The question was which of 11 crystals that contain silicon has a density of 2.11 g/cm³, within 0.10 g/cm³. We calculated the density for one candidate at a time with PET-OMat-S in UPET. For each candidate, the mean atomic mass was known beforehand:

| candidate | structure | mean atomic mass (u) |
|---|---|---|
| Zr2HfSiO8 | I-4 | 43 |
| TiTa2VSi4 | Pmm2 | 72 |
| SiGe7Pb4 | P3m1 | 114 |
| V2NiPdSi2 | R3m | 54 |
| Ni2Si | antifluorite | 48 |
| YZn2InSi2N6 | P1 | 40 |
| HfVCoSi2 | I-4m2 | 69 |
| V2Si3Ge | C2 | 43 |
| Ni2Pd2Ir4Si5Ge3 | Pm | 91 |
| GdAg2Si2 | I4/mmm | 86 |
| Na6SiTe | P-6m2 | 37 |

The choice followed earlier results for crystals that contain silicon, in which a higher mean atomic mass was mostly accompanied by a higher density. For Zr2HfSiO8, the first candidate, the result was 6.58 g/cm³. Too high. The next candidate, Na6SiTe, had a lower mean atomic mass of 37 u and came out at 2.08 g/cm³. So this was the crystal in question, found after two runs.